Suppose we want the volume per atom of CoNi3 (Cmmm) to be 11.23 Å³, within 0.03 Å³. At which biaxial strain in the (001) plane does this happen? We find out through calculations with MACE-MPA-0, run in MACE 0.3.16. Only -2, -1, 0, +1 and +2 % are available as settings for the runs, and any answer must be chosen from among them.

The first run is made at 0 % and gives a value of 10.95 Å³. Because the current value is too low, we need to push it the other way. Here a basic physical fact helps: stretching a crystal usually gives it more volume. Following it, we choose +1 % and obtain 11.10 Å³. The last two runs define a straight line that crosses the target at around +1.9 %. At +2 %, the closest setting to that, the result is 11.25 Å³. That result is close enough to the target, 11.23 Å³, and the search ends after three runs.